## Finding the share of Sb replaced by As that gives AlGaIn2Sb4 (Pmm2) a chosen density

In this search, the setting that changes is the share of Sb replaced by As, and the goal is a density of 4.902 g/cm³ for AlGaIn2Sb4 (Pmm2), within 0.009 g/cm³. All runs use PET-OMat-S in UPET. The calculations can only be carried out at a fixed set of settings, namely 0, 25, 50, 75 and 100 %.

Starting at 0 %, the calculation returns 5.083 g/cm³.

The first run already used a setting at one end of the available range, and its result came out too high. That leaves only settings on one side to try, so the next run uses 50 %. It gives 5.017 g/cm³.

The last step went the right way but not far enough, so the next run is at 75 %, further on. It gives 4.984 g/cm³.

The result has moved toward the target but has not reached it, so we continue to 100 % and get 4.899 g/cm³.

The value now falls within the accepted range around the target, so the search is complete after four runs.

The runs also allow an interpolated estimate: exactly 4.902 g/cm³ at about 99.1 %.

A summary of all these runs, in the order in which they were made, is given in the table.

| share replaced (%) | density (g/cm³) |
|---|---|
| 0 | 5.083 |
| 50 | 5.017 |
| 75 | 4.984 |
| 100 | 4.899 |